Search among crystals of space group P3m1 for a crystal with a specified elastic constant C13

To identify a crystal with an elastic constant C13 of 100 GPa (tolerance 4 GPa) among 12 crystals of space group P3m1, PET-OMAD-S calculations were run in UPET 0.3.1 for one candidate at a time.

Earlier calculations had given the mean nearest-neighbour distance of every candidate. These values are collected in the following table.

```
candidate    mean nearest-neighbour distance (Å)
Si4GeC                                     2.163
Zn3CdO4                                    1.985
Ga3In3As2N4                                2.169
HfTiNbN3                                   2.165
AlGa7Sb8                                   2.645
Al2Ga2SbP3                                 2.401
TaNbC                                      2.178
Zn6CdHgS8                                  2.350
LuYGaN3                                    2.275
GeSn2C                                     2.321
Al2Ga4PN5                                  1.956
Al2B6AsP7                                  2.033
```

Earlier results for crystals of space group P3m1 had shown a tendency for those with a larger mean nearest-neighbour distance to have a lower elastic constant C13, and the search made use of this.

1. A first calculation for Ga3In3As2N4 yielded an elastic constant C13 of 68 GPa.
2. Since the value fell short of the target, the next candidate had a smaller mean nearest-neighbour distance. This was Zn3CdO4 (1.985 Å), which gave 102 GPa.

With this result, the crystal that was looked for had been found.